At which biaxial strain in the (110) plane does the density of Rh (fcc) reach 12.272 g/cm³, within 0.030 g/cm³? This was determined by MEAM calculations in LAMMPS 22 Jul 2025. Only the following settings can be computed: -2, -1, 0, +1 and +2 %.

Starting at 0 %, the calculation returns 12.457 g/cm³.

So far the value is too high. It is known that stretching a crystal usually lowers its density. The search therefore continues with +2 %, and the result is 12.104 g/cm³.

Fitting a straight line to the two most recent points suggests about +1.0 %. The closest setting that can be used is +1 %, where the result is 12.281 g/cm³.

This result is close enough to the target, within the stated tolerance, and the search ends at this point.